To find the pressure at which the density of TiAl3CuPt (Amm2) comes to 7.51 g/cm³ (within 0.01 g/cm³), I did a series of PBEsol calculations with SIESTA. Keep in mind that the calculations can only be done at 0, 1.5, 3 and 6 GPa.

Starting at 3 GPa, the calculation gave 7.58 g/cm³.

With the current value too high, and given that pressure raises the density, the sensible next step was 1.5 GPa. It produced 7.51 g/cm³.

This lands close enough to the target of 7.51 g/cm³, and the search ended after two runs.